The question is at which biaxial strain in the (001) plane the Fermi velocity of MnFeCoNi (P2/m) reaches 2.286 ×10⁵ m/s, within 0.006 ×10⁵ m/s. Calculations with PBE in Quantum ESPRESSO provide the answer. Calculations are available only at -2.25, -1.5, -0.75 and 0 %, so the search is confined to these settings.

Starting at -0.75 %, the calculation gives 2.244 ×10⁵ m/s. Since the value falls short of the target and one run gives no indication of direction, the next calculation is placed at -1.5 %, yielding 2.269 ×10⁵ m/s. A linear estimate based on the two most recent runs places the target near -2.01 %, so the next calculation is made at -2.25 %, the closest available setting. It yields 2.283 ×10⁵ m/s. This lies within the tolerance, and the search ended there.